This section searches 13 crystals of space group I4_1md for one with a formation energy of -1.13 eV/atom within 0.09 eV/atom. Each candidate's formation energy is calculated in turn with PBE, using VASP. The candidates and their mean nearest-neighbour distance, as obtained in earlier calculations, are tabulated below.

\begin{tabular}{lr}
\hline
candidate & mean nearest-neighbour distance (Å) \\
\hline
LaFeSi & 2.626 \\
LaPtSi & 2.701 \\
As2TeS2 & 2.318 \\
NaBiSeS & 2.860 \\
TaN & 2.227 \\
NbCrO4 & 1.946 \\
YNbO4 & 2.014 \\
TiSiO4 & 1.803 \\
Ba2O3 & 2.199 \\
SiPbO4 & 1.831 \\
HfGeO4 & 1.935 \\
SnSiO4 & 1.823 \\
NbP & 2.540 \\
\hline
\end{tabular}

For crystals of space group I4_1md, previous results indicate that the formation energy is mostly higher where the mean nearest-neighbour distance is larger, and the search makes use of this. First to be calculated is NbP, with a formation energy of -1.03 eV/atom. With the value above the target, a candidate with a smaller mean nearest-neighbour distance is needed, and As2TeS2 (2.318 Å) gives 0.15 eV/atom. Contrary to expectation, As2TeS2 takes the value further from the target, which shows that the mean nearest-neighbour distance does not determine everything. The search goes on. Since the result is above the target, SiPbO4 is chosen next for its smaller mean nearest-neighbour distance of 1.831 Å. Its result is -1.52 eV/atom. Linear estimate from the last two results: mean nearest-neighbour distance about 1.945 Å. Closest remaining candidate: NbCrO4, at 1.946 Å. Result: -2.40 eV/atom. With NbCrO4 the value drifted away from the target instead of approaching it. This indicates that the mean nearest-neighbour distance is not the whole story, and the search continues. With the value below the target, a candidate with a larger mean nearest-neighbour distance is needed, and Ba2O3 (2.199 Å) gives -2.06 eV/atom. The value falls short of the target, so the next candidate should have a larger mean nearest-neighbour distance. TaN, at 2.227 Å, gives -1.12 eV/atom. This meets the target of -1.13 eV/atom to within tolerance, and the search among the crystals ends.